Tuning the strain normal to the plane of AlGaO3 (R3c) by biaxial strain in the (0001) plane

Using PET-MAD-S 1.6 in UPET, we search for the biaxial strain in the (0001) plane that gives AlGaO3 (R3c) a strain normal to the plane of 0.3 %, within 0.1 %. Calculations were possible only at -1, -0.5, +0.5 and +1 %.

The search begins at +1 %, with a result of -0.6 %. The value so far is too low. Since a crystal that is stretched in a plane usually gets thinner across it, the next setting should lie on the side that corrects this, so we try -0.5 %, which gives 0.3 %. That is close enough to the target of 0.3 %, and the search stops after two runs.